This section determines the strain along [111] under uniaxial stress that gives BaZrO3 (cubic perovskite) a transverse strain of 0.6 %, within 0.1 %, from PBEsol calculations in VASP. The available settings are limited to -2, -1, +1 and +2 %.

A first run at +1 % gives a value of -0.3 %. The current value is too low. Since a crystal that is stretched in one direction usually shrinks across it, the next run uses -2 % and gives 0.6 %. This lies within the tolerance of the target, and the search ends here.